Tuning the maximum zone-centre vibration frequency of B2AsP (P-4m2) through the share of B replaced by Al

To find the share of B replaced by Al at which B2AsP (P-4m2) attains a maximum zone-centre vibration frequency of 443.4 cm⁻¹, within 20.0 cm⁻¹, we performed a series of HISS calculations with the unnamed code. Since runs are possible only at 0, 25, 75 and 100 %, the answer is restricted to these values.

The first calculation, at 0 %, gives 811.7 cm⁻¹. With the first run at the edge of the range giving too high a value, the search could continue in one direction only, and the run at 75 % then gave 650.4 cm⁻¹. The last step moved the value in the right direction but not far enough, so we continued to 100 %, which gives 431.0 cm⁻¹. This is close enough to the target of 443.4 cm⁻¹ to fall within the tolerance, which ended the search.